The task is to find the pressure at which TaNbO5 (Pm) has a lattice parameter c of 6.8033 Å, to within 0.0030 Å. The calculations use PBE in VASP. The data set covers the settings 0, 1.5, 3, 4.5 and 6 GPa and no others.

Run one is made at 0 GPa. It gives 6.8398 Å. Because pressure usually shortens the lattice parameters, a result that is too high tells us which side to search on. The next run uses 3 GPa and gives 6.8054 Å. This is close enough to 6.8033 Å to stop, after two runs in total.